Adjustment of biaxial strain in the (001) plane to set the mean nearest-neighbour distance of HfWO4 (P4/nmm)

The aim was to find the biaxial strain in the (001) plane at which the mean nearest-neighbour distance of HfWO4 (P4/nmm) reached 2.1481 Å, within 0.0020 Å. This was answered with PBEsol calculations in VASP. The set of settings was fixed in advance at -1, 0, +1 and +2 %, so runs could be made at these values only.

At 0 %, the first run gave 2.1372 Å.

The result up to this point was too low, and stretching a crystal usually moves its atoms apart. The search therefore went on with +1 %, which gave 2.1484 Å.

This was within the tolerance, and the search ended after two runs.